The question addressed here is which of 14 crystals that contain tantalum reaches a band gap of 4.953 eV, allowing a deviation of 0.200 eV. Candidates were calculated singly with HSE06 in VASP. Before these calculations, all structures were relaxed with r2SCAN. The following table gives the previously known mean atomic mass for every candidate.

<table>
<tr><th>candidate</th><th>structure</th><th>mean atomic mass (u)</th></tr>
<tr><td>Na2TaNbO6</td><td>R-3</td><td>41.58</td></tr>
<tr><td>TaSbO5</td><td>Cmcm</td><td>54.67</td></tr>
<tr><td>BaSrTa2O6</td><td>P4/mmm</td><td>68.28</td></tr>
<tr><td>TaFeO4</td><td>C2/m</td><td>50.13</td></tr>
<tr><td>LaTaSn2O6</td><td>Fm-3m</td><td>65.33</td></tr>
<tr><td>TaNbSe5</td><td>P2/m</td><td>95.53</td></tr>
<tr><td>Li2TaNbO6</td><td>R3</td><td>38.37</td></tr>
<tr><td>ZrHfTa2O8</td><td>Pm</td><td>63.30</td></tr>
<tr><td>Ta2S5</td><td>I4/mmm</td><td>74.60</td></tr>
<tr><td>TaNbO5</td><td>Pmc2_1</td><td>50.55</td></tr>
<tr><td>CaTa2Bi2O9</td><td>I4/mmm</td><td>68.85</td></tr>
<tr><td>La3Y3Ta2O14</td><td>Pm</td><td>57.70</td></tr>
<tr><td>TiTaCN</td><td>R3m</td><td>63.71</td></tr>
<tr><td>BaTa2PbO6</td><td>P4/mmm</td><td>80.24</td></tr>
</table>

For crystals that contain tantalum, earlier results indicate that the band gap is mostly smaller where the mean atomic mass is higher. The choice of candidates follows this tendency.

For BaSrTa2O6, the first candidate, the calculated band gap is 0.000 eV. The next candidate is Li2TaNbO6, selected for its lower mean atomic mass of 38.37 u, since the previous value was too low. Its result is 5.040 eV. Since the value is within the tolerance, this crystal is identified as the one sought, and no further candidates need to be examined.